Sought: the biaxial strain in the (0001) plane that brings the minimum direct gap of Ga7InP8 (P3m1) to 0.66 eV, within 0.02 eV. Each run uses PBE in GPAW. The crystal structures were relaxed beforehand with LDA. Runs are restricted to 0, +1, +2 and +3 %, and the search is confined to these settings.

First, 0 %: the run gives 1.02 eV. The first run used the setting at one end of the range, and its result was too high. Only settings on one side remain, so the next run used +1 %, which gave 0.89 eV. A straight line through the last two runs reaches the target at about +2.8 %. The nearest available setting, +3 %, gives 0.66 eV. Since the result is within the tolerance, the search ends.